We want to find the strain along [0001] under uniaxial stress at which GaAlAs2 (R3m) has a uniaxial stress of 1.889 GPa, within 0.200 GPa. The runs are done with PBEsol in GPAW. Keep in mind that calculations are available only at -1.5, -0.75, +0.75 and +1.5 %, so the answer has to be one of these settings.

At -1.5 %, the first calculation yields -1.893 GPa. So far the result is too low. Recall that more stretching needs more tensile stress. Following that, we try +0.75 % next and obtain 0.937 GPa.

Drawing a straight line through the last two results, we expect the target at about +1.51 %. The nearest setting we can use is +1.5 %, and it gives 1.864 GPa. The result lies within the tolerance, and we are done.

Below, the runs described above are listed in the order in which they were carried out.

```
strain (%)  uniaxial stress (GPa)
-1.5                       -1.893
0.75                        0.937
1.5                         1.864
```